Screening of crystals of space group R3m for a specified longitudinal speed of sound

Which of 12 crystals of space group R3m has a longitudinal speed of sound of 4.11 km/s, within 0.20 km/s? Candidates are calculated one by one, using PET-OMat-S in UPET.

The mean atomic mass of each candidate is already known and is listed below.

```
candidate    mean atomic mass (u)
Nb3V3Fe2                     67.9
Ge2SnN4                      45.7
Zn2NiAuGe2                   88.6
Zr2W2C3                      83.7
ScIn3Pt2                    129.9
Mg6CdTe4Se3                  71.8
AlGa4P3N2                    42.7
Si7Ge4C3                     37.4
In4SbAsP2                    89.7
CdPb4Te4S                   148.4
ZnAlPS                       38.8
Hg2TeSe                     151.9
```

In crystals of space group R3m, earlier calculations show the longitudinal speed of sound tending to be lower when the mean atomic mass is higher. Candidates are chosen with this in mind.

Starting with Zr2W2C3, the longitudinal speed of sound comes out at 5.91 km/s. Being too high, this points towards a higher mean atomic mass. The candidate ScIn3Pt2, with a mean atomic mass of 129.9 u, gives 3.54 km/s. This is below the target, so a crystal with a lower mean atomic mass was chosen next: In4SbAsP2, whose mean atomic mass is 89.7 u. It gives 3.98 km/s. The target is met by In4SbAsP2, at 3.98 km/s. The search took three runs.